This entry records a search among 14 crystals of three elements for one with a band gap of 5.0 eV, within 0.2 eV. Candidates are calculated one after another with PBE+D2, using ABINIT 10.8.3. Structural relaxation was carried out separately, with PBE, before these values were calculated.

Each candidate's mean atomic mass is available beforehand and is given in the table.

```
candidate	mean atomic mass (u)
YGaN2 (P3m1)	47
YAl3O6 (R3)	27
GaSbN2 (P3m1)	55
ScInN2 (P-4m2)	47
Ge3Sn3N8 (Pm)	49
NaMgSb (P4/nmm)	56
ScAl3O6 (R3)	22
CdZnS2 (P-4m2)	60
GaAlN2 (P3m1)	31
MgGeN2 (R-3m)	31
Mg3ZnO4 (P4/mmm)	25
K6SO5 (P31m)	29
ZnCdSe2 (P-4m2)	84
ZnCdTe2 (P-4m2)	108
```

In earlier results for crystals of three elements, those with a higher mean atomic mass have mostly had a smaller band gap. This trend, which holds for crystals of three elements, is used to guide the choice.

CdZnS2 is tried first and gives 1.4 eV.

The value is below the target. The next candidate has a lower mean atomic mass: ScAl3O6, at 22 u, which gives 5.1 eV.

That matches the target of 5.0 eV, and the search stops after two runs.